The strain along [001] under uniaxial stress at which GaAlN2 (P4/mmm) reaches a chosen band gap

Using HSE06@PBE in GPAW 26.7.0, we calculate the band gap of GaAlN2 (P4/mmm) at several values of the strain along [001] under uniaxial stress until it reaches 2.45 eV, within 0.01 eV. The calculations use crystal structures that had already been relaxed with another method, PBEsol. Calculations are available only at -3, -2, -1 and 0 %, so the answer has to be chosen from among these settings.

The first run, at 0 %, gives 2.36 eV. We started at one end of the available settings, and the value there is too low. Only the settings on the opposite side can help, so the next run uses −2 % and yields 2.45 eV. This is within the tolerance, so the search ends here after two runs.